Problem: which of 13 crystals of two elements has a density of 17.895 g/cm³, within 0.500 g/cm³? The density is calculated for one candidate at a time with PET-OMAD-S in UPET 0.3.1.

The mean atomic mass of each candidate is already known and listed below.

```
candidate            mean atomic mass (u)
Si11Sn (Cm)                         35.64
Zn2Ag (P6_3/mmc)                    79.54
Rb3W (Fm-3m)                       110.06
PdRu (P4/mmm)                      103.75
BaC2 (C2/c)                         53.78
TaRu2 (cubic Laves)                127.70
ZnHg (WC type)                     132.99
HfTi3 (P4/mmm)                      80.52
Ta5Nb (Cmmm)                       166.28
GaAs (NiAs type)                    72.32
Ta3W2 (Fmmm)                       182.11
CdO (R3m)                           64.20
InCd (P4/nmm)                      113.61
```

Since earlier results for crystals of two elements show that a higher mean atomic mass mostly comes with a higher density, the mean atomic mass serves as a guide. The first candidate is CdO, whose density comes out as 6.585 g/cm³. As the value falls short of the target, the next candidate should have a higher mean atomic mass. This is Ta3W2, at 182.11 u, which gives 17.981 g/cm³. That result matches the target of 17.895 g/cm³, and the search stops after two runs.